At which pressure does the volume per atom of BaSeO4 (F-43m) reach 15.69 Å³, within 0.10 Å³? We answer this with PBEsol calculations in VASP 6.6.1. No setting other than 0, 2.5, 5, 7.5 and 10 GPa can be sampled.

We start at 7.5 GPa and obtain 16.12 Å³. 10 GPa is chosen next because the value is too high and pressure lowers the volume per atom. This run gives 15.69 Å³. After two runs, 10 GPa satisfies the target with a value of 15.69 Å³.